Here we search 9 crystals of space group R3m for an elastic constant C33 of 103.64 GPa. The tolerance is 0.90 GPa. We calculate one candidate after the other with Stillinger-Weber in LAMMPS 22 Jul 2025. First, the volume per atom of every candidate. Earlier calculations give these values:

```json
[
  {"candidate": "Hg7Se3S4", "volume per atom (Å³)": 26.4},
  {"candidate": "Cd3Hg2Te5", "volume per atom (Å³)": 33.9},
  {"candidate": "ZnSe", "volume per atom (Å³)": 22.8},
  {"candidate": "ZnS", "volume per atom (Å³)": 19.7},
  {"candidate": "Cd3Hg4Se3S4", "volume per atom (Å³)": 26.2},
  {"candidate": "Cd3HgSe3S", "volume per atom (Å³)": 27.0},
  {"candidate": "Zn2Cd3Te3S2", "volume per atom (Å³)": 27.5},
  {"candidate": "Cd2Hg5Se7", "volume per atom (Å³)": 28.0},
  {"candidate": "ZnTe", "volume per atom (Å³)": 28.4}
]
```

Among crystals of space group R3m, a larger volume per atom mostly goes with a lower elastic constant C33, according to earlier results. That helps us pick the next candidate.

We start with Zn2Cd3Te3S2. The result is 99.16 GPa.

This is too low, so we go to a crystal with a smaller volume per atom. That is Cd3Hg4Se3S4, with 26.2 Å³. Its result is 103.05 GPa.

That is close enough to 103.64 GPa. This crystal is the one we wanted.